Among 12 crystals that contain boron, we look for one with a maximum atomic spin moment of 4.61 μB, within 0.20 μB. Each candidate is calculated in turn, using PBE+U in VASP.

For reference, the table below lists the volume per atom of every candidate, taken from earlier calculations.

```
candidate	volume per atom (Å³)
MnB3O6 (Ibam)	9.6
GdIr4B4 (P4_2/n)	13.0
Gd2Y6Rh5B12 (C2/m)	14.6
Eu3Pd7BC (P6_3/mmc)	17.7
Mn2CoB2O6 (Pnnm)	10.5
GdPt3B (P6/mmm)	16.3
Gd5Fe2B6 (R-3m)	15.5
SrV2B2O7 (R32)	16.0
Co5B3O9F (Cm)	10.2
GdGaB4 (Cmmm)	10.8
Li6NiB4O10 (P-1)	9.5
Na6FeB4O10 (P-1)	13.4
```

Among crystals that contain boron, a larger volume per atom has mostly gone together with a larger maximum atomic spin moment in earlier results, and we use this to choose. The search begins with GdIr4B4, which gives 6.89 μB. That is too high, so next we take a crystal with a smaller volume per atom: MnB3O6, whose volume per atom is 9.6 Å³. It gives 4.53 μB. The search is therefore over: this crystal meets the requirement.